### Which of the crystals of the CdI2 type has the wanted Fermi velocity

We search 12 crystals of the CdI2 type for one whose Fermi velocity equals 3.1 ×10⁵ m/s within 0.1 ×10⁵ m/s. Each candidate in turn gets a calculation with PW91 in FLEUR. Before these calculations, the crystal structures were relaxed with PBE. Each candidate comes with a known mean atomic mass, as listed below:

| candidate | mean atomic mass (u) |
|---|---|
| Rh2Ir | 132.7 |
| Ti2O | 37.2 |
| FeCo2 | 57.9 |
| CoRu2 | 87.0 |
| Co2Ag | 75.2 |
| Ir2Ru | 161.8 |
| Co2Rh | 73.6 |
| IrRu2 | 131.5 |
| NiRu2 | 86.9 |
| Co2Pd | 74.8 |
| PtRu2 | 132.4 |
| RhRu2 | 101.7 |

Among crystals of the CdI2 type, a higher mean atomic mass mostly goes with a higher Fermi velocity, as earlier results show. The search uses this to choose its candidates. A first calculation for Rh2Ir yields 5.2 ×10⁵ m/s. Too high, so we pick a crystal with a lower mean atomic mass, namely FeCo2 at 57.9 u. It yields 3.1 ×10⁵ m/s. This value meets the target of 3.1 ×10⁵ m/s, so the search has found its crystal.